Finding the biaxial strain in the (001) plane that gives BPO4 (I-4) the wanted density

Here's the question: at which biaxial strain in the (001) plane does the density of BPO4 (I-4) reach 2.742 g/cm³, to within 0.006 g/cm³? We answer it with PBE calculations in ABINIT 10.8.3. Before guessing, remember that the setting can only be -3, -2, -1 and 0 %, because those are the runs we are able to do.

Starting with -3 %, the result is 2.784 g/cm³. So far the result is too high. We know that stretching a crystal usually lowers its density. That points us to -1 %, which comes out at 2.703 g/cm³. A linear estimate from the last two runs points to about -2.0 %. Taking the nearest available setting, -2 %, we get 2.744 g/cm³. Here the result is inside the tolerance, and the search is done after three runs.

Here are all the runs from above, listed in the order they were done.

```
strain (%)	density (g/cm³)
-3	2.784
-1	2.703
-2	2.744
```